The pressure at which the lattice parameter a of ZnPb2F6 (I4/mmm) reaches 4.0015 Å, within 0.0030 Å, was sought by calculations at the optB88-vdW level with SIESTA. Only the settings 0, 2.5, 5 and 7.5 GPa can be used for the runs.

Initially, 0 GPa was used, and 4.0326 Å was obtained.

A value that is too high has been obtained up to this point. Since pressure usually shortens the lattice parameters, the setting 2.5 GPa is selected next, and the result is 4.0016 Å. This lies within the tolerance, and the search is ended.